The aim is to determine the thickness of a film with (100) faces for which Ag3Sn (Pmmn) attains a work function of 4.527 eV, within a tolerance of 0.005 eV. The calculations are carried out in VASP with PBEsol. Calculations are available only at the following settings: 4.8, 7.1, 9.5 and 11.9 Å.

The first run, at 7.1 Å, gives 4.500 eV. The result lies below the target. To establish the direction of the trend, a second run is performed at 11.9 Å, with the result 4.529 eV. The deviation from the target is within the tolerance, and the search stops here.